Among 9 crystals of space group I4_1/amd, one is sought whose band gap equals 2.581 eV to within 0.200 eV. Candidates are calculated one by one with LDA in CP2K.

The volume per atom of each candidate is known from earlier calculations and is listed below.

```
candidate,volume per atom (Å³)
Sn,26.0
YAsO4,12.6
ScNO4,9.1
ScPO4,10.1
BiVO4,14.0
SiO2,8.4
ScSbO4,12.6
CaSi2,19.6
ScAsO4,11.2
```

The choice is guided by earlier results for crystals of space group I4_1/amd. In these, a larger volume per atom mostly accompanies a smaller band gap. SiO2 is calculated first and gives a band gap of 6.490 eV. Since the value is too high, the search moves to a larger volume per atom. CaSi2, with 19.6 Å³, gives 0.000 eV. The last two results, taken on a straight line, point to a volume per atom near 15.1 Å³. The next candidate is therefore BiVO4, at 14.0 Å³, which gives 2.456 eV. This is the crystal sought. The search ends after three runs.